# Finding a crystal with a set Debye temperature among crystals of three elements

The question is which of 10 crystals of three elements reaches a Debye temperature of 499.1 K, within 10.0 K. We answer it by calculating one candidate after the other with MACE-MPA-0 in MACE.

The mean nearest-neighbour distance of each candidate is known from earlier calculations and is listed below.

| candidate | mean nearest-neighbour distance (Å) |
|---|---|
| Zn3Al6In (P1) | 2.7131 |
| Al2InAs3 (Cm) | 2.5050 |
| Ta2MoN3 (R32) | 2.2106 |
| TiVSi (half-Heusler) | 2.5715 |
| MgZn4S5 (I-4m2) | 2.3724 |
| Al4AsP3 (Amm2) | 2.3878 |
| In3As2P (C222) | 2.6232 |
| Fe2Ni9Pt (Cmmm) | 2.4822 |
| InBSb2 (R3m) | 2.4444 |
| Zn2TeSe (P2) | 2.5714 |

We let earlier results for crystals of three elements guide the choice. In those, a larger mean nearest-neighbour distance mostly came with a lower Debye temperature.

1. We begin with Fe2Ni9Pt, for which the calculation gives 448.0 K.
2. Too low, then, and so the next candidate should have a smaller mean nearest-neighbour distance. We take InBSb2 (2.4444 Å) and find 176.3 K.
3. The result for InBSb2 moved away from the target, against the rule of thumb, so the mean nearest-neighbour distance is not all that counts. We continue the search. We fall short of the target, so the next candidate is Ta2MoN3, with a smaller mean nearest-neighbour distance of 2.2106 Å. Its result is 504.0 K.

This value is within the tolerance, so this crystal is the one we wanted.